We looked for the share of Al replaced by Ga at which the lattice parameter a of TiAl3O6 (R3) comes to 4.9022 Å, give or take 0.0090 Å. All runs were done with MACE-MPA-0 in MACE. Runs exist for 0, 33.3, 66.7 and 100 % and for no other settings.

The first run, at 100 %, gives 5.0767 Å.

An extreme setting was tried first. The value there is too high. Only one direction is left open. Setting 66.7 % is run next. It yields 5.0165 Å.

The last two points, joined by a straight line, hit the target at about 3 %. At 0 %, the nearest setting on offer, the result is 4.8998 Å.

This lands within the tolerance around the target of 4.9022 Å, so no further runs are needed.